The minimum direct gap of GaAs (zinc blende) depends on the biaxial strain in the (001) plane, and PBEsol runs in VASP 6.6.1 are used to find where it reaches 0.555 eV, within 0.020 eV. Calculations can be performed at -3, -1.5, 0 and +1.5 % only.

A first calculation at 0 % gives 0.428 eV.

This is too low, and one run does not show which way to go. A second run at +1.5 % gives 0.200 eV.

Drawing a straight line through the last two results puts the target near -0.8 %. The next run uses -1.5 % and gives 0.491 eV.

The last step went the right way but not far enough. The next run goes further, to -3 %, and gives 0.542 eV.

That lies within the tolerance, which ends the search.